Maximum atomic spin moment across crystals that contain oxygen: looking for a match to the target

Among 8 crystals that contain oxygen, the task is to find one with a maximum atomic spin moment of 1.20 μB, within 0.03 μB. Candidates were run with r2SCAN in the unnamed code, one by one. Be aware that the structures were not relaxed with the same method. The relaxation was done earlier with PBE. The density of states at the Fermi level of each candidate is known from earlier calculations and listed below.

\begin{tabular}{lrr}
\hline
candidate & structure & DOS at the Fermi level (states/eV per atom) \\
\hline
TiRuPb2O6 & Fm-3m & 0.24 \\
La2ScTiO6 & I4/m & 0.38 \\
MoO2 & P4\_2/mnm & 0.18 \\
RuPbO3 & cubic perovskite & 0.25 \\
Ba2TiRuO6 & Fm-3m & 0.22 \\
Ti2GaCuO6 & P4/mmm & 0.51 \\
Cu2GeSnO6 & R3 & 0.64 \\
Sr2ZrVO6 & P4/mmm & 0.20 \\
\hline
\end{tabular}

The choice is guided by earlier results for crystals that contain oxygen. In these, crystals with a higher density of states at the Fermi level mostly have a smaller maximum atomic spin moment.

The first candidate is Ti2GaCuO6, whose maximum atomic spin moment comes out at 0.16 μB. The result lies below the target. We therefore moved to a lower density of states at the Fermi level and tried MoO2 (0.18 states/eV per atom), which gives 1.19 μB. That matches the target of 1.20 μB, and the search ends with this crystal.